## Matching a desired minimum direct gap within crystals of space group Pnma

To find which of 13 crystals of space group Pnma has a minimum direct gap of 4.16 eV within 0.20 eV, calculations with LDA in CP2K were carried out candidate by candidate. Before the present calculations, all structures had been relaxed using r2SCAN. The mean atomic mass of each candidate is already known and is listed below.

| candidate | mean atomic mass (u) |
|---|---|
| K2ZrO3 | 36.24 |
| MgInBr3 | 75.77 |
| CuSbS2 | 62.36 |
| La2TiO5 | 50.71 |
| CaCO3 | 20.02 |
| TiO2 | 26.62 |
| CaTiO3 | 27.19 |
| BiSeI | 138.28 |
| CuBiS2 | 84.16 |
| KNaTe | 63.23 |
| CsClO3 | 43.27 |
| LaYO3 | 55.16 |
| K2PO3F | 25.17 |

For crystals of space group Pnma, earlier results indicate that the minimum direct gap is mostly smaller where the mean atomic mass is higher. This was taken into account when the candidates were chosen.

The search was begun with KNaTe, for which 1.78 eV was obtained. This result is too low, so a candidate with a lower mean atomic mass was taken next: CaCO3, with a mean atomic mass of 20.02 u. It gave 4.67 eV. The two most recent results, joined by a straight line, point to a mean atomic mass of roughly 27.65 u. CaTiO3, with 27.19 u, is the nearest remaining candidate, and its calculation gave 2.31 eV. A straight line through the last two results indicates a mean atomic mass near 21.57 u. Among those left, K2PO3F (25.17 u) is nearest and gave 4.42 eV. As the value exceeded the target, TiO2, whose mean atomic mass is higher at 26.62 u, was calculated next and gave 3.13 eV. A mean atomic mass between 25.17 u and 26.62 u was indicated for the wanted crystal by the results obtained so far and by the rule that guided the search. No remaining candidate has a mean atomic mass within that range, and the search was concluded with no crystal found after five runs. The closest value among the crystals examined was 4.42 eV, for K2PO3F.